### The pressure that gives Ba2SrTi3O9 (Cmmm) a chosen lattice parameter a

The aim is to find the pressure at which the lattice parameter a of Ba2SrTi3O9 (Cmmm) reaches 5.4878 Å, within 0.0090 Å. Calculations with PBE in CP2K 2026.2 answer this. The set of possible settings was limited to 0, 5, 10 and 20 GPa.

Run one is at 5 GPa, with a result of 5.6218 Å.
The value obtained so far is too high. Since pressure usually shortens the lattice parameters, the search moves to 10 GPa. This run gives 5.5743 Å.
A linear estimate from the last two points puts the target near 19.1 GPa. We run at 20 GPa, the closest setting available. The result is 5.4932 Å.
The result is within the tolerance. No further runs are needed.